# Selection of a crystal from crystals of three elements by its maximum zone-centre phonon frequency without LO shift

The question is which of 12 crystals of three elements has a maximum zone-centre phonon frequency without LO shift of 669.15 cm⁻¹, within 20.00 cm⁻¹. The maximum zone-centre phonon frequency without LO shift is calculated with PBE+D3(BJ) in VASP 6.6.1, one candidate at a time.

Known values of the mean nearest-neighbour distance from earlier calculations are listed for all candidates.

| candidate | mean nearest-neighbour distance (Å) |
|---|---|
| TaSeS (P3m1) | 2.5199 |
| Li2AuSb (F-43m) | 2.8013 |
| NbTeSe (P-3m1) | 2.6570 |
| HfPt2Se6 (P-3m1) | 2.5682 |
| ScInSe3 (P3m1) | 2.6038 |
| InB3N4 (Pmm2) | 1.5093 |
| ScNbTe4 (P-6m2) | 2.8529 |
| TiSiS2 (Pmm2) | 2.4446 |
| ReTeS (P-3m1) | 2.5029 |
| Mg2SbBr (R3m) | 2.7224 |
| LiBiI4 (C2/m) | 2.9957 |
| SbOF (Pna2_1) | 2.0084 |

Earlier results for crystals of three elements show a trend. Those with a larger mean nearest-neighbour distance mostly have a lower maximum zone-centre phonon frequency without LO shift. This guides the choice of candidates.

Run 1: ScNbTe4. Result: 240.78 cm⁻¹. The last result is too low. A crystal with a smaller mean nearest-neighbour distance is next. This is TiSiS2, with a mean nearest-neighbour distance of 2.4446 Å. It gives 327.28 cm⁻¹. The result falls short. The search moves to a smaller mean nearest-neighbour distance. The candidate is SbOF, at 2.0084 Å. The result is 672.19 cm⁻¹. This crystal matches the target of 669.15 cm⁻¹. The search is complete after three runs.